**Setting the mean nearest-neighbour distance of InAuO (Cmme) through the choice of pressure**

We seek the pressure at which the mean nearest-neighbour distance of InAuO (Cmme) reaches 2.105 Å within 0.003 Å, using calculations with PBE+D3 in GPAW 26.7.0. Runs exist for 0, 3, 6, 9 and 12 GPa and for no other setting.

We start at 0 GPa, which gives 2.158 Å.
6 GPa is chosen next because the value is too high and pressure usually brings the atoms closer together. It gives 2.126 Å.
A straight line through the last two runs reaches the target at about 9.9 GPa. The nearest available setting, 9 GPa, gives 2.115 Å.
A linear estimate from the last two runs puts the target at about 11.7 GPa. The nearest setting available is 12 GPa, which gives 2.106 Å.
The result matches the target of 2.105 Å within tolerance, and no further runs are needed.